How the mean nearest-neighbour distance of LiHf2SbO6 (I-42m) depends on pressure: status of the search

My target is a mean nearest-neighbour distance of 2.1258 Å for LiHf2SbO6 (I-42m), with a tolerance of 0.0030 Å. I vary the pressure and calculate each setting with SevenNet-0 in SevenNet. I can only run calculations at the following settings: 0, 2, 4 and 8 GPa.

I started at 0 GPa, which gives 2.1504 Å.

The value so far was too high. Since pressure usually brings the atoms closer together, I moved to 2 GPa, on the side this points to, and obtained 2.1422 Å.

The result is still short of the target, so I went further, to 4 GPa. The result there is 2.1342 Å.

A straight line through the last two runs reaches the target at about 6.1 GPa. The nearest available setting is 8 GPa, which gives 2.1191 Å.

The results for 4 GPa and 8 GPa, two neighbouring settings, bracket the target of 2.1258 Å, but both are outside the tolerance, so the search ends without a match. My closest result is 2.1191 Å, for 8 GPa. A straight line between the two results meets the target at about 6.2 GPa.